The task: among 12 crystals that contain tantalum, find one whose density of states near the Fermi level is 1.61 states/eV per atom, within 0.03 states/eV per atom. We run PBEsol in the unnamed plane-wave code for one crystal at a time.

Earlier calculations give the mean nearest-neighbour distance of each candidate. Here they are.

| candidate | structure | mean nearest-neighbour distance (Å) |
|---|---|---|
| TaAl2Ru | I4/mmm | 2.742 |
| TiTa2Si6 | C222 | 2.553 |
| TaW7 | Im-3m | 2.742 |
| TaV2CrC4 | C2/m | 2.038 |
| Ta2VN3 | P-62m | 1.992 |
| TaSiC2 | R3m | 1.955 |
| Ta2Ag | CdI2 type | 2.611 |
| TaNb3C4 | Pm-3m | 2.224 |
| Hf2TaN | Cmmm | 2.182 |
| Ta3PdSi4 | Pm | 2.460 |
| TiTa2NbN4 | I-4m2 | 2.155 |
| TiTa3 | Cmmm | 2.817 |

Earlier results for crystals that contain tantalum link the two properties: a larger mean nearest-neighbour distance mostly comes with a higher density of states near the Fermi level. This holds for crystals that contain tantalum, and we use it to guide the choice.

First candidate: TaW7. Its density of states near the Fermi level is 0.42 states/eV per atom. We are below the target. So we look for a larger mean nearest-neighbour distance. TiTa3, at 2.817 Å, gives 1.59 states/eV per atom. It meets the target within the tolerance. We have found our crystal.